Which share of Zr replaced by Hf gives ZrMn2 (P6_3/mmc) a volume per atom of 14.10 Å³? We accept results within 0.02 Å³. The calculations use UPET 0.3.1 with PET-OMat-S. The choice is limited to 0, 25, 75 and 100 %. A run at a setting in between is not possible.

We start at 25 %. The result is 14.27 Å³. The value is too high. We do not yet know the direction, so a second run is made at 100 %. The result is 14.02 Å³. A straight line through the last two runs reaches the target at about 76 %. The nearest available setting is 75 %. It gives 14.10 Å³. It is within the tolerance. So three runs were enough to reach the target.

Each run is shown below, in the order in which it was made.

```
share replaced (%)  volume per atom (Å³)
25                                 14.27
100                                14.02
75                                 14.10
```